# Reaching a target volume per atom in CsRbBi2F8 (P2/m) by adjusting the biaxial strain in the (010) plane

We want to find the biaxial strain in the (010) plane at which CsRbBi2F8 (P2/m) has a volume per atom of 19.691 Å³, give or take 0.020 Å³. To find it, we run CHGNet 0.3.0 calculations in the chgnet package. The available settings are limited to -1, -0.5, 0, +0.5 and +1 %.

Starting at -1 %, the result is 19.324 Å³. Our current value is too low, and stretching a crystal usually gives it more volume. The search therefore moves to -0.5 %, which gives 19.442 Å³. A straight line through the last two runs reaches the target at about +0.56 %. The nearest setting available is +0.5 %, which gives 19.686 Å³. This is close enough to the target, and no further runs are needed.